This memo sets out a search for the biaxial strain in the (0001) plane giving Ta2GeSnC2 (P3m1) a strain normal to the plane of 0.47 % within 0.08 %, using LDA calculations in GPAW. For this study, calculations are possible at -1, -0.5, +0.5 and +1 % and at no other setting.

We began at +1 %, which gives -0.76 %.

The result stands too low, and a crystal that is stretched in a plane usually gets thinner across it. On that basis -0.5 % is chosen next and gives 0.42 %.

-0.5 % gives 0.42 %, which satisfies the target. In total, two runs were needed.